## Ba2TaSbO6 (Fm-3m): the pressure required for a given density

For Ba2TaSbO6 (Fm-3m), the pressure was sought at which the density equals 7.63 g/cm³, within 0.02 g/cm³. The answer was obtained from LDA calculations in VASP. The answer has to be looked for among 0, 2.5, 5 and 10 GPa, since runs are possible at these settings only.

A first run was made at 10 GPa and gave 7.94 g/cm³.

Because the result so far was too high and pressure raises the density, 2.5 GPa was chosen next. It gave 7.62 g/cm³.

The target of 7.63 g/cm³ is met within the tolerance, so no further runs were needed.

An interpolation between the runs places exactly 7.63 g/cm³ at about 2.73 GPa.